Using PBE in CP2K 2026.2, we calculate the work function of Ti2N (rutile) at several values of the thickness of a film with (100) faces until it reaches 2.999 eV, within 0.003 eV. The calculations use crystal structures that had already been relaxed with another method, PBEsol. Here the available settings are 4.9, 7.4, 9.8 and 12.3 Å, and results exist for no others.

The search opens with a run at 4.9 Å, which gives 3.087 eV. We started at one end of the available settings, and the value there is too high. Only the settings on the opposite side can help, so the next run uses 9.8 Å and yields 2.991 eV. Since the results at 4.9 Å and 9.8 Å bracket the target, we choose 7.4 Å, which lies between them, and obtain 2.998 eV. This meets the target of 2.999 eV within the tolerance, which ends the search.

The table below lists every run described above, in the order in which it was carried out.

```
thickness (Å)  work function (eV)
4.9                         3.087
9.8                         2.991
7.4                         2.998
```